## Adjusting the biaxial strain in the (0001) plane to set the band gap of Ge3N4 (P6_3/m)

Calculations with r2SCAN+D3(BJ) in the unnamed code were made to find at which biaxial strain in the (0001) plane the band gap of Ge3N4 (P6_3/m) would come to 2.52 eV, with a tolerance of 0.03 eV. No settings other than -1, 0, +1 and +2 % could be used for the runs.

A first run was made at 0 %. It gave 2.75 eV. As the result lay above the target and the direction was not yet known, a second run was made at +2 %. This gave 2.25 eV. The last two runs, joined by a straight line, pointed to about +0.9 %. The next run was therefore made at +1 %, the nearest setting available, and gave 2.51 eV. This lay within the tolerance of the target, and the search ended there after three runs.